At what biaxial strain in the (0001) plane would the minimum optical phonon frequency of MgZnO2 (R-3m) reach 150.1 cm⁻¹, within 0.4 cm⁻¹? Calculations with MACE-MPA-0 in MACE 0.3.16 were used to find out. Only a fixed set of settings was available for the simulations: 0, +0.8, +1.6 and +2.4 %.

Starting at 0 %, the calculation returned 152.2 cm⁻¹. Since the first run, at one end of the settings, had landed too high, the remaining candidates all lay on one side of it. The calculation at +0.8 % followed and returned 150.0 cm⁻¹.

This matched 150.1 cm⁻¹ closely enough, and the search was complete. Interpolated from the runs, the setting for exactly 150.1 cm⁻¹ came out at about +0.764 %.